# Search for a given band gap among crystals that contain magnesium

The aim is to identify, among 9 crystals that contain magnesium, a crystal whose band gap is 4.0 eV within 0.1 eV. Calculations with PBEsol+D3(BJ) in SIESTA 5.4.2 are performed on one candidate at a time. The table below lists the formation energy of every candidate, taken from earlier calculations.

| candidate | structure | formation energy (eV/atom) |
|---|---|---|
| MgBeSe2 | P6_3mc | -0.8264 |
| MgHg3Se2S2 | R3m | -0.5229 |
| NaMgHBr2 | Pmmm | -1.3412 |
| MgZnO2 | P3m1 | -2.1557 |
| MgHgTe2 | I-42d | -0.3839 |
| BaMgC2O6 | R-3m | -2.2989 |
| Mg4CdTeS4 | R3m | -1.2031 |
| MgSnO2 | P2_1/m | -1.8993 |
| Na2MgSeS | I2_12_12_1 | -1.1689 |

Prior results for crystals that contain magnesium suggest that the band gap is mostly smaller where the formation energy is higher, and the search makes use of this relation.

1. Starting with Mg4CdTeS4, the calculated band gap amounts to 0.7 eV.
2. Because this value is below the target, the next calculation concerns BaMgC2O6, whose formation energy is lower, at -2.2989 eV/atom. It returns 3.9 eV.

With this value the search is complete, as this crystal meets the requirement.